### Which of the crystals that contain tin reaches the wanted effective hole mass

Which of 10 crystals that contain tin has an effective hole mass of 1.76 mₑ, within 0.05 mₑ? The effective hole mass is calculated with GLLB-SC in GPAW 26.7.0, one candidate at a time. Before these calculations, the structures had been relaxed with r2SCAN. For each candidate, the minimum direct gap is already known from previous calculations. The table lists these values.

\begin{tabular}{lrr}
\hline
candidate & structure & minimum direct gap (eV) \\
\hline
ZnSnN2 & Pna2\_1 & 0.90 \\
ZrHfSn2S8 & C2/m & 1.33 \\
SiSn3O8 & P2/m & 3.65 \\
Sn4Se3S5 & R3m & 1.52 \\
Si3SnO8 & C2/m & 6.09 \\
Sn6Pb2Te2Se5S & Pm & 1.53 \\
Si7SnC8 & P3m1 & 3.21 \\
HfSnO4 & P4/mmm & 2.90 \\
Si5Sn & P3m1 & 0.82 \\
MgSnSe3 & R-3 & 1.24 \\
\hline
\end{tabular}

Previous results for crystals that contain tin suggest a link: a larger minimum direct gap mostly comes with a larger effective hole mass. The choice of candidates follows this.

The first calculation, for HfSnO4, gives 1.02 mₑ. The result is below the target. A crystal with a larger minimum direct gap is next, SiSn3O8 at 3.65 eV, and it gives 1.79 mₑ. This is the crystal the search was aiming for.